### Finding the strain along [0001] under uniaxial stress that gives AlInSbN (P3m1) a desired volume per atom

We next determine the strain along [0001] under uniaxial stress that gives AlInSbN (P3m1) a volume per atom of 21.559 Å³, within 0.020 Å³, through a series of r2SCAN+SOC calculations in the unnamed plane-wave code. Runs are available at -2, -1, 0, +1 and +2 % and at no other settings.

Beginning at −2 %, we find 21.365 Å³.

The value so far is too low. Since stretching a crystal usually gives it more volume, the next run moved to −1 %, which gave 21.460 Å³.

A straight line through the last two runs reaches the target at about 0.0 %. The nearest available setting is 0 %, which gives 21.562 Å³.

That result lies within the tolerance, and no further runs were needed. The search took three runs in total.